## Protocol: finding a chosen band gap within a set of crystals that contain aluminium

The task is to find, among 10 crystals that contain aluminium, one with a band gap of 0.82 eV ± 0.10 eV. Candidates are calculated one after another with LDA in VASP 6.6.1. Lattice and atomic positions were taken from an earlier relaxation carried out with PBEsol. Known values of the mean atomic mass for the candidates are as follows.

| candidate | structure | mean atomic mass (u) |
|---|---|---|
| ScAl2InN4 | P3m1 | 33.72 |
| Zn6AlGa2BN8 | P1 | 37.87 |
| AlGaNi2Cu2Ru2 | P4mm | 67.92 |
| CaZrAl2O6 | R32 | 28.13 |
| ScAl2InN4 | I-4 | 33.72 |
| ScAlGa | Imma | 47.22 |
| Al2In3N5 | Imm2 | 46.85 |
| AlBN2 | P3m1 | 16.45 |
| Al2Cu3 | C2/m | 48.92 |
| AlCoAg | I4mm | 64.59 |

For crystals that contain aluminium, earlier results suggest that the mean atomic mass and the band gap mostly move in opposite directions. Candidates with a higher mean atomic mass are therefore expected to have a smaller band gap.

The first run is for ScAlGa and gives 0.00 eV. The result lies below the target, which points to a lower mean atomic mass. The next candidate is ScAl2InN4 (P3m1), with 33.72 u, and it gives 1.59 eV. Joining the last two results by a straight line gives a mean atomic mass of roughly 40.26 u for the target. The nearest candidate left is Zn6AlGa2BN8 (37.87 u), and it gives 0.88 eV. The result matches the target of 0.82 eV within the tolerance, and this crystal is the one sought. The search ends after three runs.